**Tuning the lattice parameter b of TaGaNi3Cu3 (Pmmm) by varying the pressure**

At which pressure does the lattice parameter b of TaGaNi3Cu3 (Pmmm) come to 3.9002 Å, within 0.0050 Å? This is found out here by a series of calculations with optB88-vdW, carried out in SIESTA. The choice of settings is limited, since a run can be set up only at 0, 4, 8 and 12 GPa.

At 12 GPa, the first run gives 3.8610 Å.

A value that is too low has been obtained. As pressure usually shortens the lattice parameters, the next run is made at 8 GPa. This run yields 3.8747 Å.

A linear estimate from the last two runs puts the target at about 0.6 GPa. Since the nearest setting that can be used is 0 GPa, the next run is made there. It gives 3.9540 Å.

The next setting is found with a straight line through the last two runs, which meets the target at about 5.4 GPa. At 4 GPa, the nearest setting available, a value of 3.9000 Å is obtained.

The difference from the target, 3.9002 Å, is now within the tolerance, so the search can be ended.